Finding the strain along [11-20] under uniaxial stress that gives K4CdP2 (R-3m) the wanted transverse strain

At what strain along [11-20] under uniaxial stress does the transverse strain of K4CdP2 (R-3m) come to -0.34 % (within 0.04 %)? To find out, we ran PBEsol calculations in the unnamed plane-wave code. The available settings are -1.6, -0.8, +0.8 and +1.6 %, and no others can be run.

The first result, at +0.8 %, is -0.18 %.

Given that a crystal that is stretched in one direction usually shrinks across it, and with the last value too high, the search moves on to +1.6 %. That run gives -0.35 %.

The target of -0.34 % is met within the tolerance, and the search ends here.

Interpolating between the runs, we would expect exactly -0.34 % at about +1.553 %.